To find, among 11 films that contain cobalt, the one with a net spin moment per atom of 1.71 μB, within 0.06 μB, I calculated the candidates one by one using r2SCAN in the unnamed code. The geometries come from an earlier relaxation with PBEsol, not from these calculations.

Each candidate's density of states near the Fermi level was already available from earlier calculations, and the table below lists them.

| candidate | crystal structure | film | DOS within 0.2 eV of the Fermi level (states/eV per atom) |
|---|---|---|---|
| Co5Si3Ge2(100) | C2/m | 17.9 Å | 0.446 |
| Al6CoNiRu4(010) | Cmmm | 6.2 Å | 0.532 |
| Co3Ru3Si3Ge2Pb(100) | – | 14 Å, Pb at the surface | 0.469 |
| In2CoNi(110) | P4/mmm | 6.6 Å | 0.807 |
| CoNiPd2(110) | – | 8 Å, Co at the surface | 1.125 |
| Co2Cu(001) | P2/m | 18.2 Å | 0.656 |
| Co4Ru(001) | C2/m | 5.3 Å | 1.003 |
| CoCu2(100) | C2/m | 12.2 Å | 0.612 |
| FeCo2Ni3(110) | P4mm | 5.2 Å | 0.878 |
| FeCo2Ni2(100) | – | 11 Å, Co at the surface | 0.930 |
| CoNiPd(11-20) | P3m1 | 7.8 Å | 0.807 |

In earlier results for films that contain cobalt, the ones with a higher density of states near the Fermi level mostly have a larger net spin moment per atom too, so I picked candidates with that in mind. For Co5Si3Ge2(100), the first one I calculated, the result was 0.26 μB. To bring the value up, the next candidate needed a higher density of states near the Fermi level, so I took Co4Ru(001) (1.003 states/eV per atom), which gave 1.67 μB. That makes this crystal the one being looked for, and the search stops here.